**Searching over the share of Bi replaced by As to reach a target lattice parameter c for AlGaBiSb (R3m)**

The task was to find the share of Bi replaced by As that brought the lattice parameter c of AlGaBiSb (R3m) to 7.7400 Å, within 0.0200 Å. Each run was a PBE calculation done in GPAW. We could only run calculations at 0, 33.3, 66.7 and 100 %, so we limited the search to these settings.

At 33.3 %, the first calculation gave 7.5944 Å.

Too low. One run did not tell us the direction, so we made a second one at 0 % and got 7.7477 Å.

That met the target: at 0 % the value was 7.7477 Å. We needed two runs in total to reach 7.7400 Å.